In this protocol the minimum direct gap of 9 crystals of space group R3c is calculated one crystal after the other with HSE06 in the unnamed plane-wave code until one of them reaches 6.05 eV within 0.10 eV. The geometries entering the calculations had been obtained earlier by relaxation with PBEsol. The following table lists the mean atomic mass of each candidate, which is already known.

| candidate | mean atomic mass (u) |
|---|---|
| MgTiO3 | 24.0 |
| MgSiO3 | 20.1 |
| YInO3 | 50.3 |
| AlInO3 | 38.0 |
| MgPbO3 | 55.9 |
| AlBiO3 | 56.8 |
| ScAlO3 | 24.0 |
| YScO3 | 36.4 |
| AlGaO3 | 28.9 |

Since earlier results for crystals of space group R3c show a smaller minimum direct gap mostly accompanying a higher mean atomic mass, this relation serves as a guide in the search.

We begin with MgSiO3, and the calculation gives 7.49 eV. This is too high, so the next candidate should have a higher mean atomic mass. We choose YScO3, whose mean atomic mass is 36.4 u, and obtain 6.32 eV. The straight line through the last two results hits the target near 40.2 u in mean atomic mass. Of the crystals left, AlInO3 is nearest, with 38.0 u. It comes out at 4.10 eV. With the target set at 6.05 eV, the computed values and the rule behind the search indicate that the crystal sought should have a mean atomic mass somewhere between 36.4 u and 38.0 u. None of the untried candidates lies in that range, so the search ends after three runs. The result that came nearest was 6.32 eV, obtained for YScO3.